## Searching over the share of Al replaced by In to reach a target transverse speed of sound for ScAl3 (Cu3Au type)

Our goal was a transverse speed of sound of 4.9 km/s, within 0.1 km/s, for ScAl3 (Cu3Au type). The question was which share of Al replaced by In gave this, and we found out by calculation with PBEsol in VASP 6.6.1. We could only run calculations at 0, 33.3, 66.7, 83.3 and 100 %, so we limited the search to these settings.

We began with a run at 83.3 %, which gave 2.2 km/s.

Too low. One run did not tell us the direction, so we made a second one at 66.7 % and got 2.5 km/s.

The direction was right and the step too small. A run further on, at 33.3 %, gave 3.5 km/s.

The last step went the right way but not far enough. We moved further, to 0 %, and got 4.9 km/s.

That was close enough, and the search ended here.